We wish to know the strain along [100] under uniaxial stress at which the transverse strain of Si2Ge (Cm) comes to -0.420 %, give or take 0.050 %. Calculations with PBEsol, carried out in GPAW, will settle the question. The settings at which a run can be made are -2, -1, +1 and +2 %, and none besides.

The first run, at -1 %, gives 0.235 %. Our value is too high at this stage. Since a crystal that is stretched in one direction usually shrinks across it, the next setting to try is +2 %, and it gives -0.453 %. This meets the target of -0.420 % within the tolerance, and the search ends after two runs. Interpolated between the runs, the setting for exactly -0.420 % comes out at about +1.86 %.